Runs in the unnamed plane-wave code with LDA are used to find the pressure at which the width of the top valence band of MgO (rock salt) comes to 2.09 eV, to within 0.01 eV. No setting other than -2, -1, 0, 0.9, 2.1, 4.5, 9, 15, 22.5 and 30 GPa can be run.

At 0 GPa, the first calculation gives 1.87 eV. That is too low, and one run does not show which way to go. A second run at 4.5 GPa gives 1.92 eV.

Drawing a straight line through the last two results puts the target near 19.80 GPa. At 22.5 GPa, the nearest available, the value is 2.09 eV. That is within the tolerance, so the search ends here.